Using PW91 in VASP 6.6.1, I looked for the biaxial strain in the (0001) plane at which the effective hole mass of Sc2AlGaO6 (P-6m2) equals 1.416 mₑ to within 0.010 mₑ. Only the following settings could be computed: -3.6, -2.4, -1.2 and 0 %.

My first run, at -1.2 %, gives 1.281 mₑ.

Since the value is too low and one run cannot show the direction, I added a run at -3.6 %. It gives 1.413 mₑ. So -3.6 % does it, giving 1.413 mₑ. The search needed two runs.